A search over crystals of space group P6_3/mmc for a set bulk modulus

The task is to find, among 11 crystals of space group P6_3/mmc, a crystal whose bulk modulus is 91 GPa. A deviation of 7 GPa is allowed. The calculations use PET-OMat-S in UPET, one crystal after another.

The table lists the volume per atom for each candidate. These values come from earlier calculations.

```
candidate,volume per atom (Å³)
Hf4GaN3,13.63
NiPtSi,12.83
Hf4VN3,13.60
TaAl2C2,12.52
LiYTa,20.90
CaMg2,28.22
Na3As,25.50
Zr2AlN,16.58
Ac3Ge,35.10
ZrCuPb,19.82
Ta2GaFe3,13.58
```

Among crystals of space group P6_3/mmc, a larger volume per atom mostly goes with a lower bulk modulus. This is known from earlier results, and it guides our choice. First we calculate Hf4GaN3. This gives 190 GPa. We are too high. A crystal with a larger volume per atom should help. Na3As has 25.50 Å³ and gives 21 GPa. Fit a straight line to the last two results. The target then lies at a volume per atom of roughly 20.58 Å³. So we take LiYTa, whose volume per atom is 20.90 Å³. It gives 62 GPa. By a linear estimate, the target needs a volume per atom of about 17.65 Å³. The nearest crystal left is Zr2AlN, with 16.58 Å³. Its value is 127 GPa. A straight line through the last two results puts the target at a volume per atom of about 18.97 Å³. Of the crystals left, ZrCuPb comes nearest, with 19.82 Å³. It gives 96 GPa. Done. ZrCuPb gives 96 GPa, which meets the target of 91 GPa.